**Choice of biaxial strain in the (0001) plane for a target density of states near the Fermi level of CrFeCN (P3m1)**

Target: a density of states near the Fermi level of 0.60 states/eV per atom for CrFeCN (P3m1), within 0.01 states/eV per atom. The biaxial strain in the (0001) plane is varied, and each run is calculated with PBE in GPAW 26.7.0. The available settings are limited to -2.4, -1.6, -0.8 and 0 %.

We start at 0 % and obtain 0.72 states/eV per atom.

With the value of the first run too high at the extreme setting, the search can proceed in one direction only. It continues with −0.8 %, giving 0.68 states/eV per atom.

By linear estimate from the last two runs, the target lies at about −2.40 %. The run at −2.4 %, the nearest setting available, gives 0.60 states/eV per atom.

This satisfies the target within tolerance, and the search ends.